The aim was to identify, among 10 crystals that contain tantalum, a crystal whose bulk modulus equals 227.5 GPa to within 5.0 GPa. Calculations at the PET-OMat-S level were run with UPET for one candidate at a time. For each candidate, the mean nearest-neighbour distance was determined in earlier calculations. These values are listed in the following table.

| candidate | structure | mean nearest-neighbour distance (Å) |
|---|---|---|
| Ta3Cr3N4 | P4mm | 2.06 |
| Na2TaNbN4 | C2/m | 2.22 |
| Ta3Si4As2 | C222 | 2.59 |
| TaNb5P6 | Amm2 | 2.55 |
| Ti2TaNbCo8 | P3m1 | 2.48 |
| TiTa2Nb2N5 | R-3m | 2.19 |
| HfTaO4 | P-42_1m | 2.05 |
| Hf2Ta3N5 | R-3m | 2.23 |
| TaNbCo4 | R-3m | 2.51 |
| TaMoC2 | P4/mmm | 2.21 |

The selection is guided by earlier results for crystals that contain tantalum, in which a larger mean nearest-neighbour distance mostly went with a lower bulk modulus. A first calculation for Ta3Si4As2 gave 162.5 GPa. Since the last result was too low, a candidate with a smaller mean nearest-neighbour distance was taken. For Ti2TaNbCo8 (2.48 Å), 187.7 GPa was obtained. The value falls short of the target. Accordingly, Na2TaNbN4, whose mean nearest-neighbour distance is smaller at 2.22 Å, was calculated next and yielded 129.1 GPa. Against expectation, the value for Na2TaNbN4 lies further from the target. Evidently the mean nearest-neighbour distance does not determine the outcome alone. The search was continued. A result below the target was obtained, so HfTaO4 was selected, having a smaller mean nearest-neighbour distance of 2.05 Å. The calculation gave 226.7 GPa. This crystal is therefore the one that was sought, and the search is ended.